We want to know at which pressure the change in volume per atom of ReWO6 (P4/mmm) comes to -4.475 %, allowing a deviation of 0.200 %. Calculations with PBE in VASP 6.6.1 give the answer. Keep in mind that the settings are fixed in advance. Only 3, 6, 9 and 12 GPa can be used.

We start at 6 GPa. This gives -2.382 %.

We are above the target, but one run cannot tell us the direction. A second run at 12 GPa gives -4.482 %. That is close enough to -4.475 %, and no further runs are needed.